Which of the crystals that contain sulfur has the wanted effective hole mass

The aim is to find, among 9 crystals that contain sulfur, one with an effective hole mass of 0.26 mₑ, within 0.02 mₑ. Candidates are calculated one by one with r2SCAN+rVV10 in VASP.

Each candidate's minimum direct gap is already known from earlier calculations, as listed below.

```
candidate  structure  minimum direct gap (eV)
Ge4TeSeS2         Pm                     1.00
TiPt2S6        P-31m                     1.03
NaTlS2          R-3m                     1.21
PtSnSe2S2       P2/m                     1.36
HgPbS2           R3m                     1.30
ScBiTe2S         R3m                     0.94
Sn4Te2SeS         Pm                     0.49
Zr3HfS8        P-4m2                     1.17
GeSnTeS          R3m                     0.46
```

For crystals that contain sulfur, earlier results link a larger minimum direct gap to a larger effective hole mass in most cases, which helps pick the next candidate.

1. First: Ge4TeSeS2. Result: 0.36 mₑ.
2. The result exceeds the target, so a crystal with a smaller minimum direct gap follows. Sn4Te2SeS, with 0.49 eV, gives 0.19 mₑ.
3. Since the value is too low, ScBiTe2S is tried next for its larger minimum direct gap of 0.94 eV. It gives 0.26 mₑ.

The result lies within the tolerance, so this is the crystal being sought.